# The density of MgZnSe2 (P3m1) as a function of biaxial strain in the (0001) plane

We look for the biaxial strain in the (0001) plane that brings the density of MgZnSe2 (P3m1) to 4.12 g/cm³, to within 0.01 g/cm³, calculating with PBE in GPAW. The settings available for the runs were -1.6, -0.8, 0, +0.8 and +1.6 %, and no others.

The first run, at +0.8 %, gives 4.03 g/cm³.

The value so far is too low. Since stretching a crystal usually lowers its density, the next setting should lie on the side that corrects this, so we try −0.8 %, which gives 4.12 g/cm³.

Since the result now agrees with the target within the tolerance, no further runs are needed.